The volume per atom of AgAu2 (Immm) should come to 16.658 Å³, within 0.020 Å³. Runs with PBEsol in VASP 6.6.1 search for the biaxial strain in the (001) plane that gives it. The only available settings are -4.5, -3, -1.5 and 0 %.

The first run, at 0 %, gives 16.843 Å³. The value so far is too high. Since stretching a crystal usually gives it more volume, the next run uses -3 %, which gives 16.565 Å³. From the last two runs, a straight line points to about -2.0 %. Running at the nearest setting, -1.5 %, gives 16.668 Å³. That is close enough to the target of 16.658 Å³, and the search stops after three runs.